For Hf3Ta2Se4S6 (P3m1), the volume per atom depends on the biaxial strain in the (0001) plane. We look for the setting that gives 21.925 Å³, within 0.080 Å³, using PBE+D3(BJ) in VASP 6.6.1. Only a fixed set of settings can be run: -1.2, 0, +1.2 and +2.4 %.

The search begins at 0 %, and this run gives 21.276 Å³.

Here the result is too low. Since stretching a crystal usually gives it more volume, we can tell where to look rather than guess. The next run uses +1.2 %, and it yields 21.688 Å³.

A linear estimate from the last two runs puts the target at about +1.9 %. The closest setting we can use is +2.4 %, and it gives 22.091 Å³.

The settings +1.2 % and +2.4 % are neighbours, and the target of 21.925 Å³ lies between their results. Neither result is within the tolerance, though. The closest is +2.4 %, with 22.091 Å³. A straight line between the two results reaches the target at about +1.9 %.